### Tuning the density of NaNbSe2 (P6_3/mmc) through the biaxial strain in the (0001) plane

The question is at which biaxial strain in the (0001) plane the density of NaNbSe2 (P6_3/mmc) reaches 5.77 g/cm³, within 0.02 g/cm³. It is answered by PBEsol calculations in VASP. No settings other than -2.4, -1.2, 0, +1.2 and +2.4 % are accessible for the runs.

The search is started at -1.2 %, where 5.80 g/cm³ results.

It is known that stretching a crystal usually lowers its density. With the current value too high, the search was therefore moved to +1.2 %, which gave 5.62 g/cm³.

The results at -1.2 % and +1.2 % lie on either side of the target. A run at 0 %, in between, gives 5.71 g/cm³.

The search ends without a setting inside the tolerance. Of the two neighbouring settings -1.2 % and 0 %, whose results enclose the target of 5.77 g/cm³, the closer one is -1.2 %, at 5.80 g/cm³. Linear interpolation between them places 5.77 g/cm³ at about -0.8 %.